# Fermi velocity of Ti2CN (P4/mmm) versus strain along [100] under uniaxial stress: search for a target value

The Fermi velocity of Ti2CN (P4/mmm) should reach 6.309 ×10⁵ m/s, within 0.006 ×10⁵ m/s. The strain along [100] under uniaxial stress needed for this is found by r2SCAN calculations in the unnamed code. Results can be obtained for -1, 0, +1 and +2 %, but not for intermediate or other settings.

Starting at 0 %, the result is 6.287 ×10⁵ m/s. Since the value is too low and one point gives no direction, +1 % is tried next, giving 6.238 ×10⁵ m/s. Going the other way, a run at −1 % yields 6.307 ×10⁵ m/s. This lies within the tolerance, and the search is complete.